We seek the biaxial strain in the (100) plane at which the density of ZrTi7Si8 (Amm2) equals 4.623 g/cm³ to within 0.006 g/cm³. The calculations use PBEsol as implemented in Quantum ESPRESSO 7.5. Runs are limited to -2.4, -1.6, -0.8 and 0 %, and no intermediate settings are available.

At 0 %, the starting point, the result is 4.586 g/cm³.

Physically, stretching a crystal usually lowers its density. As the value so far is too low, the next run was made with -0.8 %, which yields 4.625 g/cm³.

This lies within the tolerance, and the search is complete after two runs in total.

The interpolated setting for exactly 4.623 g/cm³ is about -0.759 %.